Using PBEsol in VASP, we search for the biaxial strain in the (0001) plane that brings the maximum zone-centre phonon frequency without LO shift of TaN (WC type) to 561.7 cm⁻¹, accepting any result within 3.0 cm⁻¹. The setup allows runs at -2.4, -1.2, 0, +1.2 and +2.4 % only, and nothing in between.

A first run at 0 % yields 553.5 cm⁻¹. The result falls short of the target, but one run alone cannot show which way to move. We therefore ran +1.2 %, which gives 538.6 cm⁻¹. From a linear estimate through the last two points, the target lies near -0.7 %. We ran the closest available setting, -1.2 %, and obtained 567.7 cm⁻¹. The target of 561.7 cm⁻¹ lies between the results for -1.2 % and 0 %, which are neighbouring settings, but neither result falls within the tolerance. The closest is -1.2 %, at 567.7 cm⁻¹. A straight line between the two results reaches the target at about -0.7 %.